Target: Debye temperature of 1164.03 K for NbB2 (P6/mmm), within 10.00 K. Setting to vary: share of Nb replaced by V. Calculations with PBEsol in VASP 6.6.1. We can compute at 0, 33.3, 66.7 and 100 % and at no other settings.

At 33.3 % the value is 943.82 K.

Under the target. A second setting is needed, 100 %. Result is 1161.39 K. Close enough to 1164.03 K. Search done after two runs.